A maximum zone-centre phonon frequency without LO shift of 196 cm⁻¹, within 5 cm⁻¹, was sought among 10 crystals with the rock-salt structure by calculating one candidate at a time with PBEsol in the unnamed plane-wave code.

The bulk modulus of each candidate, as known from earlier calculations, is listed in the following table.

```
candidate	bulk modulus (GPa)
CdO	146.0
InAs	71.7
LuS	113.2
LaAs	71.2
YSb	65.8
YP	91.8
ZrS	149.2
MgSe	64.8
PbTe	44.9
AlAs	88.4
```

In the search, use was made of the tendency, seen in earlier results for crystals with the rock-salt structure, of a higher bulk modulus to go mostly with a higher maximum zone-centre phonon frequency without LO shift.

The calculation for ZrS, taken first, gave 259 cm⁻¹. As the value exceeded the target, LuS, whose bulk modulus is lower at 113.2 GPa, was calculated next and gave 289 cm⁻¹. Against the rule of thumb, LuS led away from the target. The bulk modulus is thus not the sole factor, and further candidates were considered. A crystal with a lower bulk modulus was needed after this high value, and LaAs, at 71.2 GPa, was calculated, giving 128 cm⁻¹. By a linear estimate from the two latest results, the target corresponds to a bulk modulus of about 88.9 GPa. The closest remaining candidate, AlAs at 88.4 GPa, yielded 195 cm⁻¹. This crystal was therefore identified as the one sought, after four runs.